This section determines the pressure at which the density of ZnAg2SnS4 (I-4) reaches 5.02 g/cm³, within 0.02 g/cm³, using LC-ωPBE calculations in the unnamed code. Runs can be carried out at 0, 2, 4 and 8 GPa, and at no other setting.

The first run, at 0 GPa, gives 4.89 g/cm³.

It is known that pressure raises the density. As the result so far is too low, the search moves to 2 GPa, where the value is 5.03 g/cm³.

This satisfies the tolerance, which concludes the search.

An interpolation between the runs gives about 1.86 GPa for a value of precisely 5.02 g/cm³.